The task is to find the biaxial strain in the (001) plane at which Cu3AsS4 (P-43m) has a volume per atom of 17.649 Å³, within 0.010 Å³. Each trial is a PBEsol+D3 calculation in GPAW 26.7.0. We are restricted to the settings 0, +0.8, +1.6 and +2.4 %, since runs are possible at these and at no others.

We begin at 0 % and obtain 17.559 Å³.
Our value is too low at this stage. Since stretching a crystal usually gives it more volume, the next setting to try is +1.6 %, and it gives 17.720 Å³.
The straight line through the last pair of points crosses the target at about +0.89 %, so the next run is at +0.8 %, the nearest setting. It yields 17.643 Å³.
We are within the tolerance, so the search is complete.